At what biaxial strain in the (010) plane does LaSc3O6 (Imm2) reach a volume per atom of 12.41 Å³, to within 0.01 Å³? To find out, we run PBEsol calculations in VASP at several settings. The settings available for a run are -1, -0.5, 0, +0.5 and +1 %, and nothing in between.

Our first setting is 0 %, which gives 12.35 Å³.

We know that stretching a crystal usually gives it more volume. With the current value too low, the workflow steps to +0.5 % and obtains 12.41 Å³. This meets the target within the tolerance. The search took two runs in total.